## Selecting from crystals that contain germanium by minimum direct gap

This search asks which of 10 crystals that contain germanium has a minimum direct gap of 0.59 eV, within 0.06 eV. We calculate the minimum direct gap with LDA in SIESTA, one candidate at a time. The following table lists the volume per atom for each candidate, taken from earlier calculations.

```json
[
  {"candidate": "Si3Ge (P3m1)", "volume per atom (Å³)": 20.4},
  {"candidate": "ZrGeO3 (cubic perovskite)", "volume per atom (Å³)": 13.4},
  {"candidate": "Si3Ge2 (Imm2)", "volume per atom (Å³)": 20.9},
  {"candidate": "GeC (zinc blende)", "volume per atom (Å³)": 11.8},
  {"candidate": "BaGeCO (P3m1)", "volume per atom (Å³)": 17.2},
  {"candidate": "Si3Ge (Pmma)", "volume per atom (Å³)": 20.6},
  {"candidate": "Si9Ge (R3m)", "volume per atom (Å³)": 20.2},
  {"candidate": "Ti4PdPt3Ge4 (P-43m)", "volume per atom (Å³)": 16.9},
  {"candidate": "GeSnBi4Te8 (C2/m)", "volume per atom (Å³)": 32.0},
  {"candidate": "TiPtGe (half-Heusler)", "volume per atom (Å³)": 17.0}
]
```

Earlier results for crystals that contain germanium show that those with a larger volume per atom mostly have a smaller minimum direct gap. This guides the choice among the candidates.

The search begins with Si9Ge, which gives 1.33 eV. The result exceeds the target. We pick Si3Ge2, with a larger volume per atom of 20.9 Å³, and obtain 0.33 eV. Too low, so we choose Si3Ge (P3m1), whose volume per atom is smaller at 20.4 Å³. Its result is 0.66 eV. Since the value is too high, we move to a larger volume per atom and calculate Si3Ge (Pmma) (20.6 Å³), which yields 0.56 eV. This crystal reaches the target of 0.59 eV within the tolerance, and the search stops.